## A target transverse speed of sound among crystals that contain tin

Task: among 15 crystals that contain tin, find one whose transverse speed of sound is 2.51 km/s, within 0.08 km/s. The transverse speed of sound comes from SevenNet-l3i5 calculations in SevenNet 0.13.0, done one at a time.

The table below gives the volume per atom of every candidate, taken from earlier calculations.

```
candidate    structure  volume per atom (Å³)
La2TiSnO6          R-3                14.643
HfSnO3            Pnma                14.384
Si3Sn5            P3m1                29.593
FeRu5Sn6          C2/m                19.616
Si3GeSn2N8          Pm                12.927
ZrHf2SnS8          R3m                21.067
Cd4SiSnO8         P2/m                12.332
CdCu2SnTe4        Ama2                30.964
SnS2O6            Pa-3                15.434
CoCu5Sn6           R-3                18.809
Zn4SiSnO8        F-43m                11.111
SiGe2SnO8           P2                 9.762
SnSb2O6             R3                15.631
Ni2Cu3AgSn2         Pm                14.681
Co2NiCuSn4        C2/m                17.735
```

Previous results for crystals that contain tin suggest a link: a larger volume per atom mostly comes with a lower transverse speed of sound. The choice of candidates follows this.

1. First comes ZrHf2SnS8, with a transverse speed of sound of 2.09 km/s.
2. The value lies below the target, so the next candidate needs a smaller volume per atom. Co2NiCuSn4, with 17.735 Å³, gives 1.54 km/s.
3. Contrary to the rule of thumb, Co2NiCuSn4 takes the value away from the target. So the volume per atom does not settle everything. The search proceeds. Since the value is too low, Zn4SiSnO8 is chosen next for its smaller volume per atom, 11.111 Å³. It gives 2.60 km/s.
4. Joining the last two results by a straight line suggests a volume per atom of about 11.673 Å³. Cd4SiSnO8, at 12.332 Å³, is the nearest remaining candidate and gives 2.55 km/s.

This crystal meets the target, which ends the search after four runs.